Search among crystals that contain indium for a given minimum direct gap

Task: among 9 crystals that contain indium, find one with a minimum direct gap of 1.40 eV ± 0.10 eV. Candidates are calculated one by one with HSE06@PBE in GPAW. Geometries: relaxed earlier with PBEsol. Already available for all candidates is the mean atomic mass:

```
candidate   structure  mean atomic mass (u)
AlInS3       P6_3/mmc                 47.60
AlGaIn2Sb4         Pm                101.67
YGaInN3          Imm2                 52.58
Al3InN4        Pmn2_1                 31.47
Al4GaInP6        C222                 39.86
Y2GaInO6        P-6m2                 45.83
YAl2InO6          R32                 35.37
AlInAs2         P-4m2                 72.91
LiInTe           Pnma                 83.12
```

In earlier results for crystals that contain indium, the minimum direct gap is mostly smaller where the mean atomic mass is higher. This was taken as a guide for the search among crystals that contain indium. First run, YAl2InO6: minimum direct gap 3.95 eV. Above target, hence a candidate with a higher mean atomic mass: LiInTe (mean atomic mass 83.12 u) gives 1.29 eV. The target corresponds, by a straight line through the two latest results, to a mean atomic mass of about 81.15 u. AlInAs2 is closest at 72.91 u. It gives 1.40 eV. This crystal is the one sought, and the search ends here.